The formation energy of TiO2 (rutile) should reach −1.6329 eV/atom, within 0.0900 eV/atom. The share of O replaced by S needed for this is found from PBEsol calculations in Quantum ESPRESSO 7.5. Calculations are available only at the following settings: 0, 25, 50, 75 and 100 %.

The run at 50 % comes first and gives −2.1118 eV/atom.

The result lies below the target, and one run cannot show which way to move. The run at 25 % gives −2.5650 eV/atom.

A straight line through the two latest runs gives about 76 %. Rounded to the nearest setting, 75 %, the run yields −1.6927 eV/atom.

The target of −1.6329 eV/atom is thus met within the tolerance, and the search stops here.